We seek the pressure at which Si (Pm-3m) has a Fermi velocity of 13.39 ×10⁵ m/s. A deviation of 0.01 ×10⁵ m/s is accepted. The Fermi velocity is calculated with PBEsol, using Quantum ESPRESSO. Calculations are available only at the following settings: 0, 2.5, 5 and 10 GPa.

A first calculation at 2.5 GPa yields 13.25 ×10⁵ m/s. The result lies too low. A single run cannot tell us the direction. A second run at 10 GPa gives 13.39 ×10⁵ m/s. The target of 13.39 ×10⁵ m/s is thus met. The search required two runs.